For CrBe2 (P6_3/mmc), which biaxial strain in the (10-10) plane brings the density to 4.56 g/cm³? We accept a result within 0.01 g/cm³. Calculations are done with MACE-MPA-0, using MACE 0.3.16. Only -2.4, -1.6, -0.8 and 0 % can be used as settings.

We start at 0 %. The result is 4.43 g/cm³. The value so far is too low. Since stretching a crystal usually lowers its density, the next setting is -1.6 %. It gives 4.54 g/cm³. Right direction, too short a step. Next run: -2.4 %. Result: 4.60 g/cm³. No setting meets the target. -2.4 % and -1.6 % are neighbours, and 4.56 g/cm³ lies between their results. Neither result is within the tolerance. The closest is -1.6 %, with 4.54 g/cm³. A straight line between the two results reaches 4.56 g/cm³ at about -1.87 %.